We look for the pressure at which Ti5Te4 (I4/m) has a volume per atom of 20.6 Å³, within 0.1 Å³. The runs use PET-OMat-S in UPET. Only the following settings are available for calculation: 0, 2, 4 and 8 GPa.

Starting at 8 GPa gives 19.7 Å³.

With the value too low, the next setting is chosen on the side indicated by physics: pressure lowers the volume per atom. This gives 4 GPa, with the result 20.6 Å³.

This meets the target 20.6 Å³ within the tolerance. The search ends, having taken two runs.